**Search over share of Ti replaced by Sn for a given lattice parameter b of ZrTiO4 (Pmma)**

The aim of this series of runs is to find the share of Ti replaced by Sn at which the lattice parameter b of ZrTiO4 (Pmma) reaches 3.20 Å, within 0.01 Å. Each run is an r2SCAN calculation in the unnamed code. Runs can be carried out at 0, 25, 50, 75 and 100 % and at no other settings.

Starting at 0 %, the value obtained is 3.12 Å. The search began at one end of the settings, where the result turned out too low. Only one direction was left open after that, and the following run, at 50 %, gave 3.17 Å.

A straight line through the last two runs reaches the target at about 80 %. The nearest available setting is 75 %, and the run there gives 3.20 Å. This is within the tolerance of the target, so the search ended here after three runs.